# Screening crystals that contain titanium for a target formation energy

The task is to find which of 14 crystals that contain titanium has a formation energy of -3.1564 eV/atom, within 0.1000 eV/atom. The formation energy is calculated for one candidate at a time with LDA in SIESTA.

The table below lists the mean nearest-neighbour distance of each candidate, taken from earlier calculations.

```
candidate,mean nearest-neighbour distance (Å)
TiTaC2 (P2/m),2.1509
Ti2Ag (I4/mmm),2.7728
ZrTiTe2Se2 (Pm),2.6380
Ti3VSi8 (C222),2.4798
ZrTiPb2O6 (P4/mmm),2.1311
TiRuBi2O6 (R3),2.0499
Sr2TiSnO6 (C2/m),2.0586
Ti2Sn (P6_3/mmc),2.7161
TiAlRh2 (P4/mmm),2.6032
ZrTiSn2Se8 (P2/m),2.6287
TiWSi2 (P-6m2),2.5644
Zr2TiVSi4 (Pmm2),2.5516
Hf2Ti3N5 (I4/mmm),2.1103
Ti7NbC4 (R3m),2.0814
```

Among crystals that contain titanium, a larger mean nearest-neighbour distance has in earlier results mostly gone with a higher formation energy, and the choice is made accordingly.

For the first candidate, TiTaC2, the formation energy comes out as -0.9210 eV/atom.

With the value too high, the next choice is Sr2TiSnO6, whose mean nearest-neighbour distance of 2.0586 Å is smaller. The calculation gives -3.1732 eV/atom.

The result agrees with the target of -3.1564 eV/atom within the tolerance, and this crystal is therefore the one that was sought.